The question here is which of 10 crystals of the NiAs type has a maximum zone-centre phonon frequency without LO shift of 320.49 cm⁻¹, within 7.00 cm⁻¹. The maximum zone-centre phonon frequency without LO shift is calculated with PBEsol in VASP, for one candidate at a time. For each of the candidates, the volume per atom has been determined in previous calculations. The values are as follows.

| candidate | volume per atom (Å³) |
|---|---|
| CoTe | 16.71 |
| CoSe | 13.94 |
| MnBi | 21.75 |
| TiS | 14.29 |
| LaTe | 33.28 |
| CuSn | 18.55 |
| NiS | 12.74 |
| NiAs | 13.90 |
| PbSe | 28.78 |
| CoS | 11.89 |

Earlier results for crystals of the NiAs type show that those with a larger volume per atom mostly have a lower maximum zone-centre phonon frequency without LO shift. This guides the choice among the candidates.

A first calculation, for NiAs, gives 295.38 cm⁻¹.

Since the result falls short of the target, we turn to a smaller volume per atom and take CoS, with 11.89 Å³, which gives 319.53 cm⁻¹.

That agrees with 320.49 cm⁻¹ within the tolerance, so this crystal is the one we were looking for.